Which of the crystals that contain tin had the wanted maximum zone-centre phonon frequency without LO shift

We looked among 8 crystals that contain tin for one whose maximum zone-centre phonon frequency without LO shift came to 1101.6 cm⁻¹, within 40.0 cm⁻¹, calculating one candidate after another with PBE in the unnamed code.

For each candidate, the mean atomic mass was known beforehand:

| candidate | structure | mean atomic mass (u) |
|---|---|---|
| Sn2SeS | R-3m | 87.11 |
| SnCO4 | P2_1 | 32.45 |
| CaZr2SnSe6 | P4/mmm | 81.51 |
| Ce2SiSnO8 | I-4m2 | 46.25 |
| SnSiO4 | P-3m1 | 35.13 |
| Rb2SnO2 | P2_12_12_1 | 64.33 |
| Ni2CuSn | Amm2 | 74.91 |
| Cd2SnSe3 | P-3m1 | 96.74 |

Earlier results for crystals that contain tin showed that those with a higher mean atomic mass mostly had a lower maximum zone-centre phonon frequency without LO shift, and this guided the choice. The calculation for Cd2SnSe3, the first candidate, gave 155.4 cm⁻¹. Too low, and the search moved to a lower mean atomic mass, choosing SnSiO4 (35.13 u), which gave 1095.5 cm⁻¹. This was the crystal in question, since its value lay within the tolerance of the target.